# A target minimum direct gap among crystals of three elements

We have 12 crystals of three elements and want the one whose minimum direct gap is 1.60 eV, give or take 0.10 eV. Using PW91 in VASP 6.6.1, we compute the minimum direct gap candidate by candidate. The structures used here had already been relaxed with PBE. The table below gives the mean atomic mass of each candidate, which is known beforehand.

```
candidate  structure  mean atomic mass (u)
WSnO5           I4mm                    55
PbSeO3        P2_1/m                    67
LaAlO3        I4/mcm                    43
CdSO4         Pmn2_1                    35
Pb3SeS2         C2/m                   127
YAlO3           Imma                    33
K2SnBr6       P4/mnc                    75
Sc4AlN5         R-3m                    28
Ca2Ga2O5        Ima2                    33
Hf3Ge3N8          Cc                    62
HfWO5           I4mm                    63
NaBiTe2         P3m1                   122
```

For crystals of three elements, earlier results suggest a simple rule: a higher mean atomic mass mostly means a smaller minimum direct gap. We follow it here. We begin with NaBiTe2, which gives 1.11 eV. Too low, so we move to a lower mean atomic mass and try K2SnBr6 (75 u), which gives 1.56 eV. That is within the tolerance, so the search is over.